The aim was to find the strain along [0001] under uniaxial stress for which the density of LaYAl2O6 (R32) equals 5.77 g/cm³ to within 0.01 g/cm³. To this end, SevenNet-0 calculations were run with SevenNet. Only the settings -2, -1, 0, +1 and +2 % can be used for the runs.

The starting point was 0 %, for which 5.81 g/cm³ was found. So far the result is too high. It is known that stretching a crystal usually lowers its density. Accordingly, +1 % is chosen as the next setting, and 5.77 g/cm³ is obtained. The tolerance is met, and the search is concluded with two runs in total.